### Matching a required change in volume per atom within a set of silver-doped crystals

This search looked for a crystal among 16 silver-doped crystals whose change in volume per atom was 3.5 % to within 0.2 %. Each candidate was calculated separately with PBEsol in VASP 6.6.1.

Earlier calculations had already given distance to the site's neighbours for every candidate. These values are listed below.

| candidate | crystal structure | defect | mean distance to neighbours (Å) |
|---|---|---|---|
| Al4Co2CuIr | R-3m | Ag-doped, cell of 32 atoms | 2.59 |
| Au2P3 | C2/m | Ag-doped, cell of 30 atoms | 2.37 |
| LaInAu | P-62m | Ag-doped, cell of 27 atoms | 2.98 |
| CsCoCl3 | P6_3/mmc | Ag-doped, cell of 30 atoms | 2.64 |
| MgScGaO4 | R3m | Ag-doped, cell of 28 atoms | 2.17 |
| In3Au2Pd | Cmmm | Ag-doped, cell of 36 atoms | 2.94 |
| Si3SnO8 | Pmmm | Ag-doped, cell of 36 atoms | 2.01 |
| ZnBe3Te4 | R3m | Ag-doped, cell of 32 atoms | 2.66 |
| TlCu2Te2 | I4/mmm | Ag-doped, cell of 25 atoms | 2.78 |
| Pd | fcc | Ag-doped, cell of 27 atoms | 2.75 |
| ZnO | P4_2/mnm | Ag-doped, cell of 32 atoms | 2.20 |
| ZnPd6Pb | P4/mmm | Ag-doped, cell of 32 atoms | 2.79 |
| Mg4GaBi | R-3m | Ag-doped, cell of 24 atoms | 3.02 |
| CdHg5Te6 | P1 | Ag-doped, cell of 24 atoms | 2.80 |
| MgCuO2 | P2_1/m | Ag-doped, cell of 32 atoms | 2.36 |
| PdTe | NiAs type | Ag-doped, cell of 32 atoms | 2.85 |

In earlier results for silver-doped crystals, a smaller change in volume per atom was mostly found where the distance to the site's neighbours was larger. This trend guided the search.

Starting with Ag-doped CdHg5Te6, the result was -1.6 %.

Since the last result fell short of the target, Ag-doped Si3SnO8 was tried next, as its distance to the site's neighbours of 2.01 Å was smaller. It gave 3.5 %.

This crystal was within the tolerance of the target, and the search ended after two runs.